Setting the strain normal to the plane of Li2FeTe2 (P-4m2) by biaxial strain in the (001) plane

This search uses PBE in Quantum ESPRESSO 7.5 to find out at which biaxial strain in the (001) plane the strain normal to the plane of Li2FeTe2 (P-4m2) comes to 1.0 %, within 0.1 %. For this, the options are -1, -0.5, +0.5 and +1 %, with nothing outside that list.

At +0.5 %, the first result is -0.5 %. The current value is too low. It is known that a crystal that is stretched in a plane usually gets thinner across it, so -1 % is the sensible next setting. It gives 1.0 %. This result is within tolerance, and the search is done.